We ask what strain along [010] under uniaxial stress brings the mean nearest-neighbour distance of WMoSi2O8 (Immm) to 1.8195 Å, allowing a deviation of 0.0006 Å. The answer is sought through calculations with PBEsol in VASP. At our disposal are runs at the settings 0, +1.2, +2.4 and +3.6 % and at no others, and it is within this set that the answer has to be found.

At 0 %, the starting point, the result is 1.8136 Å.
It is known that stretching a crystal usually moves its atoms apart. With the current value too low, this fixes the side on which the search must continue, and the run with +1.2 % returned 1.8195 Å.
With this value inside the tolerance, the search comes to an end.